Strain along [010] under uniaxial stress needed to reach a target volume per atom for GaIn3N4 (Pm)

For GaIn3N4 (Pm), runs with r2SCAN in the unnamed code search for the strain along [010] under uniaxial stress that brings the volume per atom to 14.581 Å³, within 0.008 Å³. At settings other than 0, +1, +2 and +3 %, no runs can be done.

The search begins at 0 %, with a result of 14.460 Å³.

It is known that stretching a crystal usually gives it more volume. With the current value too low, that points to +1 %, and the run there gives 14.520 Å³.

A straight line through the last two runs reaches the target at about +2.0 %. The nearest available setting, +2 %, gives 14.576 Å³.

This falls within the tolerance, so the search for 14.581 Å³ ends with three runs.